Goal: a Fermi velocity of 7.897 ×10⁵ m/s, within 0.200 ×10⁵ m/s. Candidates: 12 crystals that contain zirconium. Method: vdW-DF-cx in SIESTA, one candidate per run.

We already know the volume per atom of every candidate from earlier calculations. Here they are.

| candidate | structure | volume per atom (Å³) |
|---|---|---|
| ZrS2 | fluorite | 20.1 |
| ZrV | Cmmm | 17.5 |
| ZrVSi2 | Immm | 15.6 |
| ZrVSiGe | Pmm2 | 16.2 |
| ZrTiGe2 | P4/mmm | 18.9 |
| ZrBr | R-3m | 24.3 |
| ZrN | rock salt | 11.9 |
| Zr2CN | P4/mmm | 12.4 |
| ZrOs | CsCl type | 17.3 |
| ZrSe2 | fluorite | 23.7 |
| ZrNbCN | P4/mmm | 11.6 |
| ZrRh | CsCl type | 17.4 |

For crystals that contain zirconium, a larger volume per atom mostly means a lower Fermi velocity. We use this to choose the next candidate.

We calculate ZrN first. It gives 10.443 ×10⁵ m/s.

This is too high. So the next crystal should have a larger volume per atom. We take ZrVSi2, with volume per atom 15.6 Å³. It gives 4.674 ×10⁵ m/s.

A straight line through the last two results reaches the target at a volume per atom near 13.5 Å³. The closest candidate still left is Zr2CN (12.4 Å³), which gives 8.050 ×10⁵ m/s.

So this is the crystal we were looking for.